### Search over share of I replaced by H for a chosen mean nearest-neighbour distance of KI (rock salt)

Search over share of I replaced by H for KI (rock salt): the mean nearest-neighbour distance should come to 2.81 Å within 0.04 Å. Calculations: PET-OMAD-S, UPET 0.3.1. The available settings are 0, 25, 50, 75 and 100 %, and no runs can be made at other values.

Starting at 25 %, the result is 3.43 Å. Too high. One run does not show which way to go, so a second run is made at 75 %: 3.17 Å. The last step moved toward the target but fell short, so 100 % is next. It gives 2.80 Å. That lies close enough to the target of 2.81 Å, and the search stops here after three runs. Interpolated, the setting for exactly 2.81 Å is about 99.3 %.

All runs described above are listed below in the order in which they were made.

| share replaced (%) | mean nearest-neighbour distance (Å) |
|---|---|
| 25 | 3.43 |
| 75 | 3.17 |
| 100 | 2.80 |